The aim here is to find the biaxial strain in the (0001) plane at which CdCl2 (R-3m) attains a band gap of 3.269 eV, to within 0.010 eV. The answer comes from calculations with PBE+D3, run in CP2K. Within this study, a crystal can be computed at -1, 0, +1 and +2 % only.

At 0 %, the starting point, the calculation returns 3.344 eV. The result is too high. To learn which way the value moves, a second calculation is made at +1 %, which returns 3.263 eV.

This meets the target within the tolerance, and two runs were needed in all. An interpolation between the calculated points places the exact value of 3.269 eV near +0.93 %.